**Step by step: choosing the share of Be replaced by Mg for a wanted formation energy in Be5CdTe6 (P31m)**

We searched for the share of Be replaced by Mg at which Be5CdTe6 (P31m) had a formation energy of -0.6416 eV/atom, allowing a deviation of 0.0200 eV/atom. All runs used PBEsol in the unnamed plane-wave code. We restricted ourselves to 0, 20, 60, 80 and 100 %, because no calculations could be carried out at any other setting.

We started at 20 % and got -0.3759 eV/atom. We were above the target and did not yet know the direction, so we tested 80 %. The result was -0.6542 eV/atom. That result fell within the tolerance of the target, and we ended the search after two runs.